This search looked for the share of Sc replaced by Ga at which ScAlN2 (R-3m) had a lattice parameter c of 14.3317 Å, within 0.0200 Å. All runs used PBEsol in the unnamed code. Calculations were possible only at 0, 33.3, 66.7 and 100 %, so the search was restricted to these settings.

We started at 66.7 %, which gave 14.5676 Å. This came out too high, but one run alone did not show the direction, so a second run followed at 100 %, giving 14.3265 Å.

This met the requirement, and no further runs were made. Interpolation between the runs placed the exact value of 14.3317 Å at about 99.3 %.